### Pressure as a control on the mean nearest-neighbour distance of MgZnSn2O6 (R3)

The task is to find the pressure at which the mean nearest-neighbour distance of MgZnSn2O6 (R3) reaches 1.992 Å, within 0.001 Å, using rigid-ion Morse calculations in LAMMPS 22 Jul 2025. Runs are possible at 0, 2, 4, 6 and 8 GPa only, so the answer has to be one of these settings.

At 6 GPa, the first run yields 1.998 Å.

It is known that pressure usually brings the atoms closer together. With the current value too high, this points to 8 GPa, and the result there is 1.992 Å. This is within the tolerance, and the search ends after two runs.